A target maximum instantaneous d-shell moment among crystals that contain manganese

Here are 13 crystals that contain manganese. We want one whose maximum instantaneous d-shell moment comes to 3.8 μB, within 0.1 μB. Candidates are calculated one after another with PBEsol+DMFT in w2dynamics. These calculations start from structures relaxed with r2SCAN. The DMFT results are for the paramagnetic state at 600 K. Each candidate's maximum lasting d-shell moment is already known from past calculations. The table gathers them in one place.

| candidate | max. lasting moment of a d shell (μB) |
|---|---|
| MnNi3 (Cu3Au type) | 3.448 |
| MnCu2GeTe4 (I-42m) | 4.303 |
| KNaMnCl6 (P312) | 3.244 |
| ScMnS2 (P4/mmm) | 4.131 |
| MnNiF6 (R-3) | 2.956 |
| Mn5Ge2 (C2/c) | 3.330 |
| Mn2GaAgSe4 (I-42m) | 4.805 |
| MnAlCo2 (P4/mmm) | 3.275 |
| MnSe (zinc blende) | 4.816 |
| MnAl (CsCl type) | 2.459 |
| MnCo2Sn (Heusler) | 3.569 |
| Mn2N (P-31m) | 2.626 |
| KMnAgCl6 (P312) | 3.237 |

For crystals that contain manganese, the maximum lasting d-shell moment and the maximum instantaneous d-shell moment tend to rise together. Earlier results show that a larger maximum lasting d-shell moment mostly means a larger maximum instantaneous d-shell moment. The search follows that hint.

First up is MnNi3, with a result of 3.6 μB. The result is too low. The next pick is MnCo2Sn, with a larger maximum lasting d-shell moment of 3.569 μB. It returns 3.7 μB. This crystal is the one the search was looking for.